Among 13 films that contain nickel, we look for a density of states near the Fermi level of 0.806 states/eV per atom, give or take 0.030 states/eV per atom. The candidates are calculated one after another using PBE in SIESTA. For each candidate, the mean nearest-neighbour distance is known from earlier calculations and appears below.

| candidate | crystal structure | film | mean nearest-neighbour distance (Å) |
|---|---|---|---|
| BaNi2P2(101) | I4/mmm | 7.5 Å | 2.43 |
| NiPdSi2(010) | Pmn2_1 | 16.1 Å | 2.37 |
| Fe2CoNi(110) | P4/mmm | 6.1 Å | 2.41 |
| Ni4W(001) | I4/m | 7.1 Å | 2.46 |
| Fe5Ni7Ru2(001) | – | 9 Å, Ru at the surface | 2.46 |
| Mn2Fe3Ni5(101) | – | 10 Å, Mn at the surface | 2.46 |
| VNi2(001) | Immm | 15.0 Å | 2.51 |
| Ni2SiGe(010) | P2_1/m | 6.8 Å | 2.30 |
| NiGe(100) | Pnma | 13.3 Å | 2.38 |
| Ni2PdPtSi4(010) | – | 12 Å, Pd at the surface | 2.36 |
| TiTaNiRu(110) | – | 9 Å, Ni at the surface | 2.55 |
| FeNi(101) | – | 8 Å, Fe at the surface | 2.47 |
| Mn2Fe5Ni7(001) | – | 9 Å, Mn at the surface | 2.46 |

Among films that contain nickel, a larger mean nearest-neighbour distance has mostly gone with a higher density of states near the Fermi level in earlier results, which helps us decide what to try. The search begins with Ni2PdPtSi4(010), which gives 0.479 states/eV per atom. That is too low, so the next candidate should have a larger mean nearest-neighbour distance: BaNi2P2(101), with 2.43 Å. It gives 0.827 states/eV per atom. That matches the target of 0.806 states/eV per atom, so this is the crystal we were looking for, found after two runs.